Which of 12 crystals of two elements has a volume per atom of 36.26 Å³, within 0.80 Å³? We calculate the volume per atom for one candidate at a time, with PBE in VASP 6.6.1.

Each candidate's mean atomic mass is already available:

```
candidate    structure  mean atomic mass (u)
AlSe4           I4/mmm                 68.57
YP         zinc blende                 59.94
AlIr         rock salt                109.60
NbTe3         P6_3/mmc                118.93
Te3Se               Cm                115.44
Ba3Pb2           Pm-3m                165.28
LiC4              Cmmm                 11.00
Mg2C            I4/mmm                 20.21
GaP              Pm-3n                 50.35
CsH2            P6/mmm                 44.98
ScAl4             C2/m                 30.58
Sn3Cl2            R-3m                 85.41
```

Earlier results for crystals of two elements show that those with a higher mean atomic mass mostly have a larger volume per atom. We use this to guide the choice.

1. The calculation for AlSe4, the first candidate, gives 24.30 Å³.
2. That is too low, so the next crystal should have a higher mean atomic mass: AlIr, with 109.60 u. It gives 16.11 Å³.
3. This is a step in the wrong direction: AlIr breaks the rule of thumb. More than mean atomic mass matters here, and we keep looking. Since the value is too low, the next candidate has a higher mean atomic mass: Ba3Pb2 with 165.28 u, giving 59.13 Å³.
4. A linear estimate from the last two results points to a mean atomic mass near 135.68 u. The closest remaining candidate is NbTe3, at 118.93 u, which gives 35.90 Å³.

That matches 36.26 Å³ closely enough, and we have found our crystal.